The question addressed was at which pressure the lattice parameter c of Cd2Ag4GeSnS8 (Pm) attains 7.07 Å, within 0.01 Å. It was answered by PET-MAD-S 1.6 calculations performed with UPET. Calculations can be performed only at the following settings: 0, 1.5, 3 and 4.5 GPa.

The search was started at 0 GPa. The result was 7.18 Å. A value that is too high has been obtained up to this point. Since pressure usually shortens the lattice parameters, the setting 3 GPa is selected next, and the result is 7.10 Å.

A linear estimate from the two most recent runs gives about 4.1 GPa. Since 4.5 GPa is the nearest available setting, it was used. The result was 7.07 Å. This lies within the tolerance, and the search is ended.

The complete sequence of runs is given in the following table.

<table>
<tr><th>pressure (GPa)</th><th>c (Å)</th></tr>
<tr><td>0</td><td>7.18</td></tr>
<tr><td>3</td><td>7.10</td></tr>
<tr><td>4.5</td><td>7.07</td></tr>
</table>